Here we look for a crystal with a mean nearest-neighbour distance of 2.8430 Å, within 0.0400 Å, among 12 crystals of four elements. One candidate at a time is calculated with SevenNet-0 using SevenNet.

Before starting, here is the mean atomic mass of each candidate, which is already known.

```
candidate    structure  mean atomic mass (u)
Cu2HgSnS4       Pmn2_1                    72
Hf2SiGeO8         P2/m                    49
Ti5Nb2C3N4         R3m                    37
Ba3NbSn2O9       P-3m1                    59
SrZr2PbO6          R3m                    57
ScMnNi2P2       Pmn2_1                    47
Ba3GaPO7        P6_3mc                    52
ZrGe3Sn2O9       P-3m1                    46
Ba3Al3SiGe2        R32                    74
Ba2LaSbO6         C2/m                    63
CaYAsS          P4/mmm                    59
Al2GaIn2P5         R3m                    51
```

Among crystals of four elements, those with a higher mean atomic mass have mostly shown a larger mean nearest-neighbour distance in earlier results. That rule guides the choice here.

1. As a first try, Al2GaIn2P5 gives 2.4184 Å.
2. This is too low, so a crystal with a higher mean atomic mass is taken next: Ba2LaSbO6, with 63 u. It gives 2.2168 Å.
3. This time the rule of thumb did not hold: Ba2LaSbO6 took us further from the target. Clearly the mean atomic mass is not the only factor, so we go on. Because the result is too low, we choose Ba3Al3SiGe2, whose mean atomic mass of 74 u is higher. Its result is 2.8758 Å.

This time Ba3Al3SiGe2 gives 2.8758 Å, which is within the tolerance. We can stop after three runs.